Aim: find which of 8 sheets that contain selenium reaches an electron affinity of 3.94 eV, give or take 0.07 eV. Method HSEsol, program VASP 6.6.1, one crystal at a time. Before these calculations I had relaxed all crystal structures with PBE+D3(BJ). Table of band gap for the candidates, taken from earlier calculations:

| candidate | form | band gap (eV) |
|---|---|---|
| GeSn3Se8 | 2 layers | 0.855 |
| HfSe2 | turned 180°, Se over a hollow | 1.156 |
| WSe2 | single layer | 2.213 |
| MoSe2 | 2 layers | 1.613 |
| BiSbSe2I2 | 2 layers | 2.002 |
| GaSe | 3 layers | 1.978 |
| WMoSe4 | 2 layers | 1.682 |
| BiSbTeSe2 | 2 layers | 0.833 |

My choice follows earlier results for sheets that contain selenium, in which a larger band gap mostly came with a smaller electron affinity.

1. For GaSe, the first candidate, the electron affinity is 3.82 eV.
2. The result is too low. Next is WMoSe4, with a band gap of 1.682 eV, which is smaller. It gives 3.80 eV.
3. WMoSe4 does not follow the guide: its result is further off. So band gap is not the only thing that matters, and I continue. Since the value is too low, I pick MoSe2, whose band gap is smaller at 1.613 eV. Result: 3.93 eV.

It matches 3.94 eV within the tolerance, so this is the crystal I wanted.